We want to find the strain along [100] under uniaxial stress at which Ta3Ir4MoSi4 (Pm) has a density of 14.34 g/cm³, give or take 0.01 g/cm³. To find it, we run PBE calculations in GPAW 26.7.0. The available settings are limited to -3, -2, -1 and 0 %.

We start at -2 % and get 14.29 g/cm³.

Our current value is too low, and stretching a crystal usually lowers its density. The search therefore moves to -3 %, which gives 14.34 g/cm³. The result is close enough to the target, so we are done after two runs.